To find a crystal among 15 films with (11-20) faces with an electron affinity of 3.81 eV (within 0.07 eV), candidates were calculated one after another at the LDA level using CP2K. The crystal structures used in these calculations had previously been relaxed at the PBEsol level. From earlier calculations, the band gap is available for all candidates. These values are listed below.

```
candidate,crystal structure,film,band gap (eV)
AlInAsP(11-20),R3m,10.2 Å,0.9
Zn2HgTe3(11-20),P3m1,6.6 Å,1.5
Si2GeSn(11-20),P3m1,"6.1 Å, H-capped",1.8
MgPbO3(11-20),R3c,8.1 Å,0.7
Al3AsP2(11-20),P3m1,7.8 Å,1.2
CdHg2S3(11-20),P3m1,6.2 Å,1.1
AlIn2Sb2As(11-20),P3m1,4.4 Å,1.3
SiPbC2(11-20),P3m1,6.8 Å,0.2
SiGe2Sn(11-20),P3m1,"6.2 Å, H-capped",1.8
MnHgTeSe(11-20),P3m1,4.4 Å,0.7
SiGeSn2(11-20),R3m,"4.3 Å, H-capped",1.8
GeSn3C2(11-20),P3m1,3.7 Å,0.6
Hg5Ge3Pb2S5(11-20),–,"9 Å, Pb at the surface",0.5
B2PN(11-20),P3m1,8.6 Å,0.8
AlIn4Sb2P3(11-20),R3m,6.4 Å,0.4
```

Earlier results for films with (11-20) faces show that those with a larger band gap mostly have a smaller electron affinity. This guides the choice among the candidates. The search starts with SiPbC2(11-20), which yields an electron affinity of 4.87 eV. As the result is too high, AlInAsP(11-20) was taken next because of its larger band gap, 0.9 eV, and it gives 4.48 eV. With the result above the target, we turned to Al3AsP2(11-20), whose band gap of 1.2 eV is larger, and found 4.50 eV. The result for Al3AsP2(11-20) runs counter to the rule of thumb and lies further from the target, so the band gap does not settle the matter by itself. Being too high, this led us to a candidate with a larger band gap, namely Zn2HgTe3(11-20) (1.5 eV), for which the calculation gives 3.78 eV. The search therefore ends with this crystal, which is the one that was sought.